### Searching crystals of space group P-6 that contain selenium for a wanted elastic constant C13

This entry follows a search among 8 crystals of space group P-6 that contain selenium for an elastic constant C13 of 17.9 GPa, to within 0.7 GPa. Each candidate was calculated in turn with PET-OMat-S in UPET.

Below, each candidate is listed with its formation energy as found in earlier calculations.

| candidate | formation energy (eV/atom) |
|---|---|
| CaCdGeSe3 | -0.65 |
| CaHgGeSe3 | -0.59 |
| Ba2CuSe3 | -1.07 |
| CdW6PbSe6 | -0.17 |
| CaCuGeSe3 | -0.51 |
| CdW6SnSe6 | -0.15 |
| CaZnGeSe3 | -0.61 |
| CaMgGeSe3 | -0.89 |

For crystals of space group P-6 that contain selenium, previous calculations suggest a simple rule: where the formation energy is higher, the elastic constant C13 is mostly higher. The next candidate is picked accordingly.

The first candidate is CdW6SnSe6, whose elastic constant C13 comes out at 28.3 GPa. Above the target, so the search turns to a lower formation energy. For CaCuGeSe3, with a formation energy of -0.51 eV/atom, the result is 17.6 GPa. So this is the crystal we were after, and no further candidates need checking.